The task is to find a crystal with a minimum direct gap of 2.95 eV, within 0.09 eV. There are 12 crystals of four elements to choose from. We calculate them one by one with PBE0 in PySCF. The structures used here come from an earlier relaxation with PBEsol. Each candidate's mean atomic mass is known in advance. It is listed below.

```
candidate             mean atomic mass (u)
K2BiSbS4 (C2/m)                         67
AlGa2SbAs2 (P3m1)                       73
BaTiSO2 (Pmm2)                          50
SrCaAsI (Pmm2)                          82
Cd2Sn2SeS3 (Cm)                         80
ZnCdTeSe (P3m1)                         96
ZnSnAsP (I2_12_12_1)                    72
CdHgSnTe4 (I-4)                        135
AlIn2SbAs2 (P3m1)                       88
ZnCdHgS3 (P3m1)                         79
ScInBN3 (P3m1)                          35
CsSnI2Cl (Pmmm)                        108
```

Earlier results for crystals of four elements show a pattern. Those with a higher mean atomic mass mostly have a smaller minimum direct gap. We use this to choose the next candidate.

We begin with ZnSnAsP and obtain 1.79 eV. The value is below the target. Next comes ScInBN3, whose mean atomic mass is lower at 35 u. The result is 3.31 eV. A linear estimate through the two most recent results gives a mean atomic mass of about 44 u. Of the candidates still available, BaTiSO2 lies nearest at 50 u, and its result is 3.23 eV. This lies above the target. So we move to a higher mean atomic mass. K2BiSbS4 has 67 u and gives 2.89 eV. With this crystal the search is complete.